# Selecting one of the crystals that contain gallium by its density

Among 13 crystals that contain gallium, I looked for one with a density of 3.2 g/cm³ within 0.2 g/cm³, calculating the density with PBE in GPAW for one candidate at a time. The candidates and their known mean atomic masses are shown in the table below.

| candidate | mean atomic mass (u) |
|---|---|
| La12AlGaAs2 (I4/mmm) | 120 |
| LiGa2Ni (Heusler) | 51 |
| Ga3AsP2 (P3m1) | 58 |
| Ga2CS (P3m1) | 46 |
| AlGa2P3 (I-4m2) | 43 |
| AlGaBP3 (P3m1) | 33 |
| ZrGa (WC type) | 80 |
| HfTiGa4 (Pmmm) | 84 |
| Cs2GaBSe6 (P2_1) | 82 |
| BeGaPt2 (Heusler) | 117 |
| Ga2InSbAs2 (Cm) | 88 |
| SrAl3Ga (F222) | 48 |
| NaGaSe2 (I4/mcm) | 63 |

Among crystals that contain gallium, a higher mean atomic mass has in earlier calculations mostly gone together with a higher density, and I relied on this to choose the next candidate.

1. My first calculation was for La12AlGaAs2, giving 6.7 g/cm³.
2. That is too high. Moving to a lower mean atomic mass, I calculated Ga2InSbAs2, whose mean atomic mass is 88 u, and found 5.3 g/cm³.
3. A linear estimate from the last two results places the target near a mean atomic mass of 40 u. The nearest remaining candidate is AlGa2P3, with 43 u, which gave 3.4 g/cm³.

This matches the target of 3.2 g/cm³ within the tolerance, so the search ended here after three runs.